# The biaxial strain in the (0001) plane at which Sc2AlGaN4 (P3m1) attains a given minimum direct gap

A search was made for the biaxial strain in the (0001) plane at which the minimum direct gap of Sc2AlGaN4 (P3m1) equals 2.74 eV to within 0.01 eV, using PBE as implemented in SIESTA 5.4.2. All calculations start from geometries that had been relaxed with PBEsol. Only the settings -0.8, 0, +0.8 and +1.6 % can be examined, as the runs are restricted to these values.

The value obtained at +1.6 %, the starting point, is 2.63 eV. With the first run placed at one end of the range of settings and its result too low, the remaining candidates all lay on one side, and the following run, at 0 %, gave 2.75 eV. This is close enough to the target of 2.74 eV, and the search ended after two runs.